We search 10 crystals of space group R-3m that contain arsenic for one with a maximum zone-centre phonon frequency without LO shift of 175.5 cm⁻¹ to within 9.0 cm⁻¹, computing each candidate in turn with PET-MAD-S 1.6 in UPET 0.3.1. The mean atomic mass of each candidate is already known and listed below.

```
candidate   mean atomic mass (u)
Ag4AsBr                     97.7
SrHg2As2                   127.7
Ag4AsF                      87.6
CdSn2As2                    99.9
MgIn2As2                    80.8
MgSiAs2                     50.6
Mg6As3P                     40.2
Ag4AsCl                     90.3
Hg2AsI                     150.8
Zr2Hf2AsC3                  81.3
```

Guided by earlier results for crystals of space group R-3m that contain arsenic, in which the maximum zone-centre phonon frequency without LO shift is mostly lower where the mean atomic mass is higher, the search proceeds accordingly.

First, Mg6As3P is calculated, yielding 374.1 cm⁻¹. Since the value lies above the target, we choose Ag4AsF, a crystal with a higher mean atomic mass (87.6 u). It returns 309.6 cm⁻¹. The result exceeds the target. We turn to SrHg2As2, whose mean atomic mass is higher at 127.7 u, and obtain 158.0 cm⁻¹. This is too low, so a crystal with a lower mean atomic mass follows: Ag4AsBr, with 97.7 u. It gives 209.1 cm⁻¹. The value is too high. Next comes CdSn2As2, with a higher mean atomic mass of 99.9 u, giving 179.2 cm⁻¹. After five runs, this crystal is identified as the one sought.